## Target uniaxial stress of AlN (P6_3/mmc) and the strain along [0001] under uniaxial stress that yields it

We search for the strain along [0001] under uniaxial stress at which the uniaxial stress of AlN (P6_3/mmc) reaches -2.441 GPa within 0.500 GPa, using PBE calculations in VASP 6.6.1. The available settings are limited to -2.4, -1.2, +1.2 and +2.4 %.

A first run at -2.4 % gives a value of -5.730 GPa. We know that more stretching needs more tensile stress. As the present value is too low, the search continues with -1.2 % and obtains -2.670 GPa. The search therefore ends after two runs, since the result falls within the tolerance.